Here the task is to pick, out of 10 crystals of space group R-3, one whose band gap is 1.49 eV, within 0.20 eV. Each candidate is run separately with r2SCAN+rVV10 in VASP 6.6.1. Before these runs, all structures were relaxed with PBEsol. Each candidate's mean atomic mass is already available and listed here.

```
candidate  mean atomic mass (u)
La2CrNiO6                  48.5
La2PtSnO6                  68.8
Li8SnO6                    18.0
IClO                       59.4
Li2MgC2O6                  14.4
MnSnO3                     44.3
SICl                       64.8
Li8PbO6                    23.9
Li8GeO6                    14.9
AlGaO3                     28.9
```

Going by earlier results for crystals of space group R-3, those with a higher mean atomic mass mostly have a smaller band gap. This guides which one to try.

First up is AlGaO3, which gives 4.82 eV. Since the result is above the target, I picked IClO, with a higher mean atomic mass of 59.4 u, and got 1.33 eV. With that, the search is over, since this crystal meets the target within tolerance.